To find the share of Co replaced by Cu at which In2CoAu (Cmmm) attains a density of states near the Fermi level of 0.696 states/eV per atom, within 0.020 states/eV per atom, we performed a series of WC calculations with FLEUR MaX-R8.1. All calculations were performed on structures that had previously been relaxed with PBE. Since runs are possible only at 0, 33.3, 66.7 and 100 %, the answer is restricted to these values.

Starting at 33.3 %, we obtain 0.512 states/eV per atom. This value is too low, and since a single run does not show in which direction to proceed, a second calculation was performed at 100 %, giving 0.385 states/eV per atom. The value moved away from the target with the last step, so a run on the opposite side, at 0 %, was carried out and gives 0.688 states/eV per atom. This value lies within the tolerance, so the search was complete after three runs.